### Picking out one of the crystals that contain tellurium with a given effective hole mass

Here there are 9 crystals that contain tellurium, and the goal is the one whose effective hole mass comes to 0.19 mₑ, within 0.01 mₑ. Each candidate is calculated separately with r2SCAN, using VASP 6.6.1.

From earlier calculations we already know the minimum direct gap of each candidate, which is listed here:

```
candidate,structure,minimum direct gap (eV)
Zn5Te3Se2,Cm,1.59
CdPb4Te4S,R3m,0.99
Mg3Cd3Te4S2,Pm,1.28
MgZn2CdTe4,P-4m2,1.71
MgSn2Pb3Te6,C2/m,0.82
Mg4Te2SeS,P3m1,2.32
Mg4Te2SeS,C2/m,1.04
Ge2TeSe,R3m,0.81
GaAgTe2,I-42d,0.72
```

We lean on earlier results for crystals that contain tellurium here, which show that those with a larger minimum direct gap mostly also have a larger effective hole mass. The first calculation is for Mg4Te2SeS (C2/m), and the result is 0.34 mₑ. We're above the target, so we pick GaAgTe2, whose minimum direct gap of 0.72 eV is smaller. That gives 0.16 mₑ. Drawing a straight line through the last two points, the target should sit near a minimum direct gap of 0.77 eV. The closest remaining candidate is Ge2TeSe, at 0.81 eV, which gives 0.25 mₑ. We were aiming for 0.19 mₑ, and combining everything computed so far with the rule we searched by, the wanted crystal should have a minimum direct gap between 0.72 eV and 0.81 eV. The trouble is that no untried candidate lies in that range. Across three runs, the closest value was 0.16 mₑ, for GaAgTe2.